We set out to find which of 14 crystals that contain lanthanum has a band gap of 3.955 eV, within 0.200 eV, calculating the band gap with r2SCAN in Quantum ESPRESSO for one candidate at a time. Before these calculations, the crystal structures had been relaxed with PBEsol. Below, each candidate appears with its mean atomic mass, which was available from the outset.

```
candidate         structure  mean atomic mass (u)
La2CF                  R-3m                 77.21
LaAlO3                 R-3c                 42.78
La3ReO8                Cmcm                 60.91
La2CuO4              I4/mmm                 57.91
LaYO3                  P3m1                 55.16
LaZn2Pt3               Cmmm                142.48
KLaC2O6              Pmn2_1                 29.80
Ba2LaNbO6              C2/m                 60.25
LaPd2                P6/mmm                117.25
LaTa2AgO7            P4/mmm                 65.52
LaYTaNbO8                P2                 52.47
LaScO3     cubic perovskite                 46.37
La5AlO9                P3m1                 57.70
LaYBr6                  P-6                 88.41
```

The selection was guided by the trend seen earlier for crystals that contain lanthanum, in which a higher mean atomic mass mostly comes with a smaller band gap. Our starting point was La2CF, for which the calculation gave 0.000 eV. That was lower than wanted, so the search continued with KLaC2O6, which has a lower mean atomic mass at 29.80 u. Its result was 4.557 eV. The last two results, joined by a straight line, suggest a mean atomic mass of about 36.06 u. The nearest remaining candidate is LaAlO3 (42.78 u), for which we found 4.571 eV. Against our expectation, LaAlO3 took us further from the target, which shows that the mean atomic mass is not the only factor involved. The search went on nonetheless. With the value above the target, we moved to LaYTaNbO8, whose mean atomic mass of 52.47 u is higher, and found 3.976 eV. This is the crystal that was sought, so the search ended here after four runs.